Question: which biaxial strain in its plane gives ZrHfSn2Te8 (single layer) a work function of 5.10 eV, to within 0.01 eV? Runs with GPAW with local orbitals at the PBEsol level settle it. Relaxation of the structures was done earlier with r2SCAN. No setting other than -1.5, -0.75, 0, +0.75 and +1.5 % can be run.

The first run, at 0 %, gives 5.02 eV. The value is too low. With only one point, the direction is unclear, so we try −0.75 %, which gives 4.98 eV.

A linear estimate from the last two runs puts the target at about +1.50 %, so we run the closest setting, +1.5 %, and get 5.10 eV. The result is within tolerance, which ends the search after three runs.